We want the share of Ba replaced by Na at which CsBa2 (P6_3/mmc) has a formation energy of 0.0271 eV/atom, give or take 0.0100 eV/atom. I used LDA in GPAW 26.7.0 to find it. At the moment the only settings I can compute are 0, 37.5, 62.5, 87.5 and 100 %.

The first run, at 100 %, gives -0.0181 eV/atom. My first run sat at the very end of the available settings. Its value came out too low. So the search can only move in one direction. I ran 62.5 % next. The result is 0.0905 eV/atom.

Drawing a straight line through the last two points puts the target near 84 %. The nearest setting I can use is 87.5 %. It gives 0.0239 eV/atom. At 87.5 % I get 0.0239 eV/atom, which is within tolerance. That ends the search after three runs.